Problem: for In8SiGeO16 (P-1), which pressure brings the band gap to 1.39 eV within 0.01 eV? Each trial is a TPSS calculation in VASP 6.6.1. The structures had been relaxed beforehand with a different method, PBEsol. Only the settings 0, 2, 4 and 6 GPa can be used for runs.

At 0 GPa, the first run gives 1.26 eV. The first run, at an end of the range, falls short, so the remaining candidates all lie on one side of it. The next, 4 GPa, yields 1.34 eV. The last two runs, joined by a straight line, meet the target at about 6.5 GPa. At 6 GPa, the nearest setting, the result is 1.39 eV. This is within the tolerance, and the search stops here, after three runs.